Target for ReMoTe2S2 (P-6m2): volume per atom of 19.17 Å³, tolerance 0.07 Å³. The setting varied is pressure. Calculations use PBE+D3(BJ) in VASP 6.6.1. The grid of settings is fixed at 0, 1.5, 3, 4.5 and 6 GPa, so every run has to use one of these.

The starting run, at 3 GPa, yields 19.76 Å³. Current result: too high. Because pressure lowers the volume per atom, 4.5 GPa is the setting to try next. The run gives 19.37 Å³. The step went the right way but too little. At 6 GPa the result is 19.01 Å³. No setting meets the target. 4.5 GPa and 6 GPa are neighbours, and 19.17 Å³ lies between their results, but neither result is within tolerance. The closest is 6 GPa at 19.01 Å³. A straight line between the two results reaches 19.17 Å³ at about 5.3 GPa.